**Finding the biaxial strain in the (100) plane that gives Rb4HCl3 (P4/mmm) a chosen volume per atom**

The aim is to find the biaxial strain in the (100) plane at which Rb4HCl3 (P4/mmm) has a volume per atom of 32.826 Å³, within 0.030 Å³. The runs were made with PBEsol in Quantum ESPRESSO. Calculations can be run only at the settings -1.5, -1, -0.5 and 0 %, so the answer has to be taken from among these values.

The search starts at 0 %, with a result of 33.444 Å³. Here the value is too high, and stretching a crystal usually gives it more volume. This points to -1 % as the next setting, which yields 33.042 Å³.

The last two results, joined by a straight line, reach the target at about -1.54 %. A run at -1.5 %, the nearest setting, gives 32.843 Å³. This meets the target of 32.826 Å³ within the tolerance, and no further runs are needed.